Runs with PBEsol in VASP 6.6.1 determine at which biaxial strain in its plane the electron affinity of WMoS4 (single layer) comes to 4.4 eV, within 0.1 eV. Runs can be made at 0, +1.5, +3 and +6 % and at no other settings.

Starting at 0 %, the result is 4.0 eV. With the value of the first run too low at the extreme setting, the search can proceed in one direction only. It continues with +1.5 %, giving 4.2 eV. A straight line through the two latest results meets the target near +3.0 %, so +3 % is run next. It gives 4.5 eV. This lies within the tolerance, and the search is complete.